Which biaxial strain in the (001) plane yields the wanted volume per atom in Zr2NiPt (Amm2)

The goal is the biaxial strain in the (001) plane at which Zr2NiPt (Amm2) has a volume per atom of 17.75 Å³, to within 0.02 Å³. Each run uses PET-OMAD-S in UPET 0.3.1. Runs are possible only at -1.5, -0.75, 0, +0.75 and +1.5 %.

The first setting tried is 0 %. It yields 17.55 Å³.

The result is too low, and stretching a crystal usually gives it more volume. So +1.5 % is the next setting. It yields 17.75 Å³.

That is within the tolerance, so no further run is needed. Total: two runs.